## Finding the share of S replaced by Bi that gives Mg2InAgS4 (I-42m) the wanted gap between filled and empty levels

For Mg2InAgS4 (I-42m), the aim was to find the share of S replaced by Bi at which the gap between filled and empty levels reaches 2.237 eV, to within 0.100 eV. The calculations were made with r2SCAN in the unnamed code. Please keep in mind that the runs are restricted to 0, 5, 12.5 and 25 %.

A first run at 5 % gave a value of 0.730 eV. The result is too low, but a single run cannot indicate the direction. A second run at 25 % gave 0.000 eV. This step went in the wrong direction, so I tried 0 % on the other side. The result was 2.220 eV. With this result the target is met within the tolerance, after three runs.